This section seeks the biaxial strain in the (0001) plane that brings the band gap of ZnSe (wurtzite) to 1.19 eV within 0.01 eV, using a series of PBE calculations in PySCF. The set of settings at which calculations were possible is limited to -1, 0, +1 and +2 %.

The search begins at +2 %, where the value obtained is 1.08 eV.

A value that is too low at an extreme setting leaves only one direction open. Accordingly, +1 % was examined next, and it gave 1.17 eV.

The value approached the target without reaching it, so the setting is taken further, to 0 %, where the result is 1.19 eV.

This value meets the target of 1.19 eV within the tolerance, so no further runs are required.